**Search among films that contain titanium for a crystal with a given electron affinity**

This search looked for a crystal among 11 films that contain titanium whose electron affinity was 4.08 eV to within 0.08 eV. Each candidate was calculated separately with PBEsol in VASP. Values of band gap for each candidate, taken from earlier calculations, were as follows.

| candidate | crystal structure | film | band gap (eV) |
|---|---|---|---|
| Ca2Ti2MnO8(110) | C2/m | 5.2 Å | 1.625 |
| TiSnS4(110) | Imma | 10.0 Å | 0.838 |
| La2MgTiO6(11-20) | R-3 | 5.6 Å | 3.432 |
| TiCdCu2S4(100) | I-42m | 8.2 Å | 0.574 |
| CdTiO3(10-11) | R-3 | 13.0 Å | 2.773 |
| ZrTiO4(001) | C2/m | 21.7 Å | 2.614 |
| Ti2SO3(101) | – | 10 Å, S at the surface | 1.518 |
| TiSnSe4(110) | Imma | 7.8 Å | 0.240 |
| HfTiO4(100) | I-4m2 | 9.7 Å | 2.317 |
| Ti2N2O(010) | Cc | 5.1 Å | 1.727 |
| ZrTiSi2Ge2(100) | C2 | 4.4 Å | 0.000 |

In earlier results for films that contain titanium, a smaller electron affinity was mostly found where the band gap was larger. This trend guided the search.

1. TiCdCu2S4(100) was calculated first and gave 5.55 eV.
2. The result was above the target, so the next candidate had a larger band gap. This was HfTiO4(100) (2.317 eV), which gave 4.14 eV.

This crystal met the tolerance, and the search ended with it. In total, two runs were made.